Screening crystals that contain cadmium for a target lattice thermal conductivity at 300 K

The task is to find which of 12 crystals that contain cadmium has a lattice thermal conductivity at 300 K of 8.10 W/(m K), within 0.50 W/(m K). The lattice thermal conductivity at 300 K is calculated for one candidate at a time with PBEsol in the unnamed code. Values of transverse speed of sound for the candidates, as obtained in earlier calculations, are collected below.

\begin{tabular}{lr}
\hline
candidate & transverse speed of sound (km/s) \\
\hline
Zn5CdSe2S4 (P3m1) & 2.437 \\
ZnCd5Te4Se2 (P3m1) & 1.618 \\
ZnCdSe2 (P3m1) & 1.890 \\
CdS (wurtzite) & 1.889 \\
Zn2Cd2TeS3 (P3m1) & 1.979 \\
Al4CdAs4S (R3m) & 2.947 \\
ZnCdHgTe3 (Imm2) & 1.587 \\
Cd5Te4Se (R3m) & 1.568 \\
TlCd2AgSe4 (I-42m) & 1.485 \\
Cd3Hg2Te5 (R3m) & 1.451 \\
MgCd4Te3Se2 (R3m) & 1.618 \\
CdSe (wurtzite) & 1.627 \\
\hline
\end{tabular}

The selection relies on a trend seen in earlier results for crystals that contain cadmium: a higher transverse speed of sound mostly accompanies a higher lattice thermal conductivity at 300 K.

Starting with CdS, the calculated lattice thermal conductivity at 300 K is 14.41 W/(m K).

Since the value exceeds the target, the search moves to a lower transverse speed of sound and takes Cd3Hg2Te5 (1.451 km/s). Its result is 2.07 W/(m K).

A straight line through the last two results places the target at a transverse speed of sound of about 1.665 km/s. Of the remaining candidates, CdSe comes closest, at 1.627 km/s, and gives 7.86 W/(m K).

With this result the target of 8.10 W/(m K) is met within the tolerance, and the search among the crystals ends here.